Which of 9 crystals of space group Cm has a minimum optical phonon frequency of 14 cm⁻¹, within 3 cm⁻¹? The minimum optical phonon frequency was calculated for one candidate at a time with SevenNet-0 in SevenNet 0.13.0.

For each candidate, the bulk modulus has already been calculated. These values are collected below.

```
candidate    bulk modulus (GPa)
Ge3SnPb3C                  45.5
HfTiNb2Si8                143.8
Mg3Zn2CdO6                115.1
In2SiGeO7                 134.0
MgZn2CdS4                  59.7
AlGa3Bi2As2                42.0
Zn2Al3GaO8                175.8
Au2HgSiTe3S                21.2
Sc2SiGeO7                 142.7
```

The selection is guided by earlier results for crystals of space group Cm: in these, a higher bulk modulus mostly goes with a higher minimum optical phonon frequency. The first candidate is Sc2SiGeO7, whose minimum optical phonon frequency comes out as 91 cm⁻¹. To lower the result, a candidate with a lower bulk modulus is needed. Au2HgSiTe3S, at 21.2 GPa, gives 14 cm⁻¹. This crystal meets the target within the tolerance and is the one sought.